Here we're looking for the share of In replaced by Mg that gives CaIn2Si2 (P4mm) a lattice parameter c of 7.130 Å, within 0.009 Å. The calculations are done with PET-OMat-S in UPET. The runs are limited to 0, 8.33, 12.5 and 25 %, with nothing in between.

We start at 8.33 % and get 7.201 Å. The value is above the target, but one run doesn't tell us which way to move. At 0 % we get 7.133 Å. So we're within the tolerance, and that ends the search.